For CoCO3 (R-3c), runs with CHGNet 0.3.0 in the chgnet package were used to locate the strain along [0001] under uniaxial stress that gives a maximum zone-centre phonon frequency without LO shift of 1103.71 cm⁻¹ ± 0.90 cm⁻¹. The search is restricted to the computed settings, namely -1.5, 0, +1.5 and +3 %.

At -1.5 %, the initial calculation yields 1085.66 cm⁻¹. A value that is too low at the outermost setting leaves only one direction open. This was the outcome of the first run, and the search continued with 0 %, which gave 1091.64 cm⁻¹.

From the last two points, a linear estimate puts the target at roughly +3.0 %. The nearest setting is +3 %, where the result is 1103.20 cm⁻¹. With this result the target of 1103.71 cm⁻¹ is met within the tolerance, and the search ends.

All of the runs described in this section appear in the table below, ordered as they were performed.

| strain (%) | max. phonon at Γ, no LO shift (cm⁻¹) |
|---|---|
| -1.5 | 1085.66 |
| 0 | 1091.64 |
| 3 | 1103.20 |